Sought is the biaxial strain in the (0001) plane at which Ti8C5 (R-3m) has a volume per atom of 12.3 Å³ (within 0.1 Å³). Calculations with PBEsol in SIESTA 5.4.2 are used for this. The runs are restricted to -1.5, 0, +1.5 and +3 %.

At 0 %, a value of 12.1 Å³ is found in the first run. Because stretching a crystal usually gives it more volume, a value that is too low indicates on which side the next setting should lie. The setting +3 % was taken and yielded 12.7 Å³.

About +1.0 % is obtained as a linear estimate from the last two runs. +1.5 % is the nearest setting available, and 12.4 Å³ is found there. With this, the target of 12.3 Å³ is met within the tolerance, and the search is ended.